I sought, among 11 crystals of space group Cm, a crystal with a bulk modulus of 128.0 GPa within 5.0 GPa. The bulk modulus was computed with SevenNet-0 in SevenNet, one candidate at a time.

For each candidate I already have the mean nearest-neighbour distance from previous calculations, which the following table lists.

```
candidate    mean nearest-neighbour distance (Å)
Si6GeC3                                     1.89
ScAlGaInS6                                  2.39
Al2Ga9InN12                                 1.95
Ta2VMoO8                                    1.93
Al6Ga2SbP7                                  2.39
YSc2InO6                                    2.09
Al3Ga4InN8                                  1.94
Sc2InBiO6                                   2.11
Si2GeO6                                     1.82
ZrSiC2                                      1.99
MgZn2CdTe4                                  2.72
```

My choice is guided by earlier results for crystals of space group Cm, in which those with a larger mean nearest-neighbour distance mostly show a lower bulk modulus.

1. I began with Al2Ga9InN12, for which the bulk modulus comes out as 176.3 GPa.
2. The result is above the target. Moving to a larger mean nearest-neighbour distance, I took Sc2InBiO6, at 2.11 Å, which gives 112.2 GPa.
3. The straight line through the previous two points meets the target at a mean nearest-neighbour distance near 2.07 Å. I chose YSc2InO6, at 2.09 Å, as the nearest remaining candidate and found 127.6 GPa.

The search is over: this is the crystal that meets the target of 128.0 GPa.